# Finding the right biaxial strain in the (10-10) plane for the longitudinal speed of sound of SiC (wurtzite)

We looked for the biaxial strain in the (10-10) plane that brings the longitudinal speed of sound of SiC (wurtzite) to 12.126 km/s, with a tolerance of 0.010 km/s, using PBEsol in Quantum ESPRESSO. Only the settings -1, -0.5, 0, +0.5 and +1 % were possible for the runs.

At 0 %, the result is 12.070 km/s.
The value is below the target, but from a single run we do not know in which direction to move. A second run at -1 % gives 12.191 km/s.
A linear estimate based on the last two runs gives about -0.46 %. We ran -0.5 %, as close to that as possible, and obtained 12.132 km/s.
This meets the target of 12.126 km/s within the tolerance, which ends the search.